Going through crystals of space group P-43m to match a maximum zone-centre phonon frequency without LO shift

The goal is to find, among 8 crystals of space group P-43m, one with a maximum zone-centre phonon frequency without LO shift of 742 cm⁻¹ to within 6 cm⁻¹. We compute the maximum zone-centre phonon frequency without LO shift candidate by candidate, using PET-OMAD-S in UPET.

Here is the volume per atom for every candidate, taken from earlier calculations:

```
candidate  volume per atom (Å³)
Zn3Cu3P4                 16.153
Na3LiBr4                 31.959
Si5Sn3                   24.980
Na3LiCl4                 26.817
Na3LiI4                  40.599
In7Au4Pd                 22.387
Al3InAs4                 24.111
Sn3C5                    12.758
```

So for crystals of space group P-43m, earlier results say the volume per atom and the maximum zone-centre phonon frequency without LO shift mostly move in opposite directions. A larger volume per atom tends to mean a lower maximum zone-centre phonon frequency without LO shift, and we pick on that basis.

1. We start with Zn3Cu3P4, whose maximum zone-centre phonon frequency without LO shift comes out as 354 cm⁻¹.
2. Below the target. Next is Sn3C5, whose volume per atom is smaller at 12.758 Å³, giving 742 cm⁻¹.

So the search is over, since this crystal is the one being looked for.